Question: which of 12 crystals of space group P6_3/mmc has a mean nearest-neighbour distance of 2.6542 Å, within 0.0400 Å? The mean nearest-neighbour distance is calculated with r2SCAN+rVV10 in the unnamed plane-wave code, one candidate at a time.

Candidates and their known mean atomic mass:

| candidate | mean atomic mass (u) |
|---|---|
| Al11InO17 | 23.57 |
| ZnMoN2 | 47.34 |
| Ba3BPO3 | 62.72 |
| InSe | 96.90 |
| BaNiS3 | 58.44 |
| IrRu3 | 123.86 |
| MgCN2 | 16.08 |
| MoTe2 | 117.05 |
| MoS2 | 53.36 |
| BP | 20.89 |
| MoSe2 | 84.63 |
| BiI | 167.94 |

Among crystals of space group P6_3/mmc, a higher mean atomic mass mostly goes with a larger mean nearest-neighbour distance, according to earlier results. The choice of the next candidate follows this trend.

1. Starting with MoSe2 gives 2.5276 Å.
2. Below target, so the next choice is InSe, with a higher mean atomic mass of 96.90 u. It yields 2.6435 Å.

This crystal satisfies the tolerance for the target value 2.6542 Å, which ends the search after two runs.